The following runs, performed with LDA in the unnamed code, seek the pressure that brings the minimum optical phonon frequency of Ta2HgMo (Heusler) to 122.2 cm⁻¹, with a tolerance of 0.7 cm⁻¹. Calculations are available only at the following settings: 0, 4, 8 and 12 GPa.

At 0 GPa, the initial calculation yields 117.5 cm⁻¹. At the extreme setting used first, the value was too low. This leaves only the settings on one side to be tried. The run at 8 GPa gives 127.7 cm⁻¹. The straight line defined by the last two runs meets the target at approximately 3.7 GPa. The next run is therefore made at 4 GPa, the nearest available setting, giving 122.7 cm⁻¹. This is close enough to the target of 122.2 cm⁻¹ to satisfy the tolerance. The search therefore ends, having required three runs.